Sought here is the share of Te replaced by Se that gives MgTe (wurtzite) a density of 3.788 g/cm³ within 0.020 g/cm³. The values come from PBEsol in GPAW. Runs are possible only at 0, 16.7, 66.7, 83.3 and 100 %.

The search begins at 83.3 %, with a result of 3.398 g/cm³. With the value below target and no direction yet known, a run at 16.7 % follows and yields 3.730 g/cm³. A straight line through the last two runs reaches the target at about 5 %. The nearest available setting, 0 %, gives 3.784 g/cm³. The target of 3.788 g/cm³ is met within the tolerance, and the search is complete after three runs.